**Biaxial strain in the (001) plane required for a target volume per atom in WSiGe (I4mm)**

This search determines the biaxial strain in the (001) plane that gives WSiGe (I4mm) a volume per atom of 13.5 Å³ within 0.1 Å³. Each run is a PET-MAD-S 1.6 calculation in UPET 0.3.1. No runs can be made at settings other than -3, -1.5, 0, +1.5 and +3 %.

The initial run is at 0 %. It gives 14.2 Å³. The next run uses -1.5 % and gives 13.9 Å³. It was chosen because the value so far is too high and stretching a crystal usually gives it more volume. The last two runs define a straight line that meets the target at about -3.5 %. Running at the nearest available setting, -3 %, gives 13.5 Å³. The value falls inside the tolerance, which ends the search.